To find, among 12 films that contain tellurium, the one with an electron affinity of 3.285 eV, within 0.040 eV, I calculated the candidates one by one using HSE06 in VASP. The geometries come from an earlier relaxation with PBEsol, not from these calculations. The table below lists the band gap of each candidate, taken from earlier calculations.

\begin{tabular}{lrrr}
\hline
candidate & crystal structure & film & band gap (eV) \\
\hline
SnPb2TeSe2(100) & Imm2 & 4.4 Å & 1.558 \\
Pb2TeS(11-20) & R-3m & 4.4 Å & 2.103 \\
TeO2(101) & P4\_12\_12 & 8.1 Å & 3.436 \\
Cd3TeSeS(11-20) & P3m1 & 6.5 Å & 2.424 \\
ZnBe3Cd2Te3Se3(10-10) & P31m & 18.3 Å & 2.532 \\
Zn2TeSe(11-20) & P3m1 & 6.2 Å & 3.005 \\
AlCuTe2(110) & I-42d & 4.2 Å & 2.505 \\
Hg3Te2Se(11-20) & P3m1 & 9.0 Å & 1.224 \\
Ge3TeSeS(11-20) & P3m1 & 9.9 Å & 0.929 \\
GaCuTe2(110) & I-42d & 6.4 Å & 0.889 \\
SnPbTeS(11-20) & R3m & 6.5 Å & 0.688 \\
ZnCd2Te3(11-20) & P3m1 & 9.0 Å & 2.389 \\
\hline
\end{tabular}

The choice was guided by earlier results for films that contain tellurium, where those with a larger band gap mostly have a smaller electron affinity.

For Cd3TeSeS(11-20), the first one I calculated, the result was 3.645 eV. This was too high, which called for a larger band gap. I chose Zn2TeSe(11-20) at 3.005 eV, and the result was 3.149 eV. A straight line through the last two results puts the target at a band gap of about 2.846 eV. Of the crystals left, ZnBe3Cd2Te3Se3(10-10) comes nearest, at 2.532 eV, and it gave 3.322 eV. That makes this crystal the one being looked for, and the search stops here.